Which of 12 crystals that contain germanium has a minimum direct gap of 3.00 eV, to within 0.20 eV? To answer this, candidates are calculated one after another with r2SCAN in VASP. Structural relaxation was carried out beforehand with a different method, PBEsol. For all candidates, the mean atomic mass is available in advance, as shown below.

```
candidate           mean atomic mass (u)
Sc2GeTe3Se (Imm2)                  89.19
ZnCdGe4O10 (Amm2)                  39.27
Y2SiGeO7 (C2/m)                    35.50
Hf2TiGeO8 (P2/m)                   50.46
SiGe (Cc)                          50.36
Ba6SiGeO10 (I-42m)                 60.26
Ti2Pt2SiGe (R3m)                   97.77
Ga4GeO8 (C2/m)                     36.89
ZrHfGe2O8 (I-4m2)                  45.25
Ge5Te4S (Cm)                       90.56
HfGeO4 (P-42_1m)                   52.52
SiGeN2O (Cc)                       28.95
```

Since earlier results for crystals that contain germanium show a smaller minimum direct gap mostly where the mean atomic mass is higher, the candidates are chosen with this in view. The search begins with ZnCdGe4O10, which gives 1.82 eV. The value is below the target. A lower mean atomic mass is therefore sought, and SiGeN2O (28.95 u) is calculated next, giving 4.46 eV. A linear estimate from the two latest results gives a mean atomic mass of approximately 34.66 u. Of the candidates not yet calculated, Y2SiGeO7 lies nearest at 35.50 u, and it yields 5.14 eV. Against the expected tendency, Y2SiGeO7 gives a value further from the target. This shows that the mean atomic mass alone does not determine the outcome, and the search proceeds. As the result exceeds the target, the next candidate should have a higher mean atomic mass. Ga4GeO8, at 36.89 u, is chosen and yields 2.97 eV. This crystal therefore meets the target of 3.00 eV, and the search concludes after four runs.